**Screening crystals that contain indium for a target mean nearest-neighbour distance**

Target: a mean nearest-neighbour distance of 2.146 Å within 0.040 Å, among 11 crystals that contain indium. Each candidate is calculated in turn with PBE in VASP 6.6.1. Already known mean atomic mass per candidate:

| candidate | structure | mean atomic mass (u) |
|---|---|---|
| AlGaIn2P4 | Cm | 56.3 |
| ScGa6InN8 | R-3m | 43.1 |
| Al2Ga2InSb5 | R3m | 91.7 |
| GaIn2BN4 | Pm | 45.8 |
| YInN2 | R-3m | 57.9 |
| Mg2In3Ag3 | P-6m2 | 89.6 |
| AlInSbAs | Pmn2_1 | 84.6 |
| Al2Ga3In5As10 | Pm | 79.3 |
| AlIn4Sb4As | Imm2 | 104.8 |
| GaInO3 | Pna2_1 | 46.5 |
| In2B2SbN3 | Cm | 51.9 |

Previous results for crystals that contain indium mostly pair a higher mean atomic mass with a larger mean nearest-neighbour distance, and candidates are chosen accordingly.

Starting with Al2Ga2InSb5: mean nearest-neighbour distance 2.708 Å. The result is too high, which points to a lower mean atomic mass. The next candidate is therefore YInN2, with a mean atomic mass of 57.9 u, and it gives 2.402 Å. The value is above the target, so the next candidate has a lower mean atomic mass. This is ScGa6InN8 (43.1 u), which gives 2.167 Å. Close enough to 2.146 Å, so this is the crystal sought.